Tuning the density of LaCuS2 (P2_1/c) by pressure

We run UPET 0.3.1 with PET-OMat-S+D3(BJ) at several values of the pressure until the density of LaCuS2 (P2_1/c) lies within 0.05 g/cm³ of 6.52 g/cm³. The setup permits runs at 0, 4, 8 and 16 GPa. No intermediate or further settings enter the calculation.

We start at 4 GPa and obtain 5.87 g/cm³. So far the value is too low. We know that pressure raises the density. The next run therefore uses 8 GPa and returns 6.12 g/cm³.

A linear estimate from the last two runs places the target near 14.4 GPa. We run at 16 GPa, the closest setting available, and obtain 6.55 g/cm³. The target is met at 16 GPa, with 6.55 g/cm³. In total we use three runs.